This problem asks for the pressure that brings the Fermi velocity of InTe (rock salt) to 10.08 ×10⁵ m/s, within 0.07 ×10⁵ m/s. Each run is a PBE+D3 calculation in GPAW. Calculations can be carried out only at the following settings: 0, 1.5, 3, 4.5 and 6 GPa.

The initial calculation at 0 GPa yields 9.64 ×10⁵ m/s.

The first run, at the extreme setting, gave a value that was too low, which leaves only one direction open. The run at 1.5 GPa comes next and yields 10.05 ×10⁵ m/s.

The target is thus met within the tolerance, and the search concludes after two runs.